### Y3Al2 (P4_2/mnm): setting the density of states near the Fermi level by thickness of a film with (100) faces

We want to know at what thickness of a film with (100) faces the density of states near the Fermi level of Y3Al2 (P4_2/mnm) comes to 1.197 states/eV per atom, give or take 0.008 states/eV per atom. To find out, we run PBE in CP2K. The available settings are 4.1, 8.2, 12.4 and 16.5 Å. Nothing in between can be computed.

At 12.4 Å, our first calculation gives 1.158 states/eV per atom.

We are below the target and do not yet know which way to go, so we also run at 8.2 Å. That gives 1.200 states/eV per atom. That falls within the tolerance, so the search is finished.